Which pressure gives Al2Ni2CuPt (P-4m2) a lattice parameter a of 3.8712 Å, to within 0.0100 Å? Calculations with PET-OMat-S in UPET 0.3.1 are used to find out. Consider only 0, 5, 10 and 20 GPa, since runs at any other setting are not possible here.

The run at 0 GPa returns 4.1701 Å. The current result is too high. It is known that pressure usually shortens the lattice parameters. The search therefore moves to 10 GPa, which gives 4.0073 Å.

Drawing a straight line through the last two results puts the target near 18.4 GPa. The closest setting available is 20 GPa. It gives 3.8736 Å. The value 3.8736 Å at 20 GPa satisfies the condition. The search ends after three runs.